Biaxial strain in the (100) plane as a control on the density of LuGe2 (Cmmm)

Using PBEsol in the unnamed plane-wave code, we searched for the biaxial strain in the (100) plane giving a density of 9.317 g/cm³ for LuGe2 (Cmmm), to within 0.020 g/cm³. Runs were possible only at -2, -1, 0, +1 and +2 %.

A first run at -2 % gave 9.451 g/cm³. The value was too high. Since stretching a crystal usually lowers its density, the next run used 0 %, which gave 9.209 g/cm³. From a straight line through the last two points, the target lay at about -0.9 %. The run at -1 %, the nearest setting, gave 9.327 g/cm³. The value was within the tolerance, which ended the search.